Locating, among crystals that contain sodium, a crystal of given Debye temperature

The question here is which of 11 crystals that contain sodium has a Debye temperature of 455 K, to within 10 K. I calculated the Debye temperature of the candidates one after another with r2SCAN+D3(BJ), using GPAW. Table 1 lists the volume per atom of each candidate, taken from earlier calculations.

\begin{tabular}{lr}
\hline
candidate & volume per atom (Å³) \\
\hline
K3NaH4 (Pm-3m) & 19.9 \\
KNaH2 (P4/mmm) & 18.0 \\
Na4HF3 (Pm-3m) & 12.3 \\
Na4H3F (Pm-3m) & 12.9 \\
KNa3H4 (Pm-3m) & 15.8 \\
NaF (rock salt) & 12.0 \\
KNaTe (P4/nmm) & 33.9 \\
Na2Ag2TeSe (P4mm) & 22.9 \\
NaSnP (P6\_3mc) & 24.9 \\
Na2HF (P4/mmm) & 12.5 \\
NaH (rock salt) & 13.4 \\
\hline
\end{tabular}

I chose candidates using a trend seen in earlier results for crystals that contain sodium: those with a larger volume per atom mostly have a lower Debye temperature.

I began with NaH and found a Debye temperature of 548 K. With the result too high, I selected KNaH2, which has a larger volume per atom of 18.0 Å³. It yielded 403 K. A straight line through the last two results puts the target at a volume per atom of about 16.4 Å³. Of the remaining candidates, KNa3H4 comes closest, at 15.8 Å³, and it gave 459 K. The crystal thus meets the criterion, and the search was complete after three runs.